# Strain normal to the plane of ZnGeP2 (I-42d) as a function of biaxial strain in the (110) plane

For ZnGeP2 (I-42d), the biaxial strain in the (110) plane is sought at which the strain normal to the plane equals 0.539 %, within 0.050 %. Calculations with HSE06, carried out in the unnamed plane-wave code, provide the answer. It should be understood that results can be obtained solely at -1, -0.5, +0.5 and +1 %.

A first calculation at +0.5 % yields -0.260 %. The next run uses -1 % and gives 0.559 %. This setting was chosen because the value so far was too low, and a crystal that is stretched in a plane usually gets thinner across it. It agrees with the target of 0.539 % within the tolerance, which concludes the search. An interpolation between the runs places the exact value of 0.539 % at approximately -0.963 %.